We looked for the share of As replaced by Sb at which Al3GaAs3P (Pm) has a mean nearest-neighbour distance of 2.43 Å, to within 0.01 Å, using PBEsol in CP2K. Runs were only possible at 0, 33.3, 66.7 and 100 %.

The search began at 100 %. The result was 2.54 Å. After the first run at the end of the range gave too high a value, the only settings left were on one side of it. We ran 33.3 % next. The result was 2.46 Å. From a linear estimate through the last two runs, the target lay at about 8 %. We ran the nearest available setting, 0 %, and got 2.43 Å. This was close enough to 2.43 Å, which ended the search after three runs.